At which pressure does TaSe2 (R3m) have a volume per atom of 21.18 Å³, within 0.10 Å³? This is determined with r2SCAN+D3(BJ) calculations in GPAW 26.7.0. Calculations can be set up at 0, 2, 4, 6 and 8 GPa and at no other settings.

The first run, at 0 GPa, gives 21.99 Å³. Pressure lowers the volume per atom. As the value is too high, 2 GPa is the next setting to try. It gives 21.12 Å³. The target is met within the tolerance, which ends the search.